The aim is a minimum optical phonon frequency of 83.31 cm⁻¹, within 5.00 cm⁻¹, among 10 crystals of space group P3m1. Each candidate gets its own PBEsol calculation in VASP.

Bulk moduli for each candidate, from earlier calculations:

| candidate | bulk modulus (GPa) |
|---|---|
| TiNbB | 146 |
| ScGaAsP | 66 |
| CoNiPd | 216 |
| Cd5HgSe3S3 | 56 |
| CdGeN2 | 130 |
| TaNbSi | 172 |
| Al3CuAg | 101 |
| Al2BSbP2 | 89 |
| SrGaSnH | 44 |
| Zn2HgTe3 | 47 |

For crystals of space group P3m1, past results show a higher bulk modulus usually together with a higher minimum optical phonon frequency. Candidates are picked accordingly.

Starting with ScGaAsP, the result is 49.12 cm⁻¹.

Too low. Next is Al3CuAg, which has a higher bulk modulus (101 GPa), giving 95.27 cm⁻¹.

The two most recent results, joined by a straight line, point to a bulk modulus of roughly 92 GPa. Al2BSbP2, with 89 GPa, is the nearest remaining candidate, and its calculation gave 78.71 cm⁻¹.

Found it. This crystal meets the tolerance after three runs.